The maximum zone-centre phonon frequency without LO shift is to be calculated, candidate by candidate, for 11 crystals that contain antimony until one matches 300.02 cm⁻¹ within 7.00 cm⁻¹. All runs use optB88-vdW in CP2K.

Below, each candidate is given with its bulk modulus from prior calculations.

```
candidate           bulk modulus (GPa)
AlSb (zinc blende)                48.5
AlGaSbP (Pmm2)                    59.5
BiSbBr6 (R3)                      12.7
AlIn2Sb2P (I-4m2)                 46.2
BiSbTeSe2 (R3m)                   34.2
BiSbTe2Se (R3m)                   30.4
AlGaInSb3 (P3m1)                  41.6
SnBiSbTe4 (R3m)                   31.2
Al2SbAs (R3m)                     56.3
GeSb2Te2S2 (R3m)                  40.0
GaIn2Sb2As (P3m1)                 41.3
```

Prior data on crystals that contain antimony link a higher bulk modulus with a higher maximum zone-centre phonon frequency without LO shift in most cases. This relation directs the search.

First, AlIn2Sb2P is calculated, yielding 314.85 cm⁻¹. Since the value lies above the target, we choose AlGaInSb3, a crystal with a lower bulk modulus (41.6 GPa). It returns 300.48 cm⁻¹. This crystal meets the target of 300.02 cm⁻¹ within the tolerance, so the search stops here.